The effective electron mass of Zn2Al3GaO8 (R-3m) as we varied the share of Al replaced by In

The question was at which share of Al replaced by In the effective electron mass of Zn2Al3GaO8 (R-3m) would reach 0.282 mₑ, within 0.009 mₑ, and we answered it with PBE calculations in VASP. Only the settings 0, 33.3, 66.7 and 100 % are admissible for the calculations.

We opened with a run at 66.7 %. It returned 0.217 mₑ. Since the result was too low and one run said nothing about the direction, the next run went at 100 %. It came out at 0.178 mₑ. Going by a straight line through the two latest results, the target sat at roughly 11 %. The closest setting on offer was 0 %, which came out at 0.306 mₑ. A straight line through the last two runs reached the target at about 19 %. The nearest setting available was 33.3 %, and it gave 0.259 mₑ. In the end no setting worked. The target of 0.282 mₑ lay between the results for 0 % and 33.3 %, which were neighbours, but neither result fell within the tolerance. The closer one was 33.3 %, with 0.259 mₑ. A straight line between the two results reached the target at about 17 %.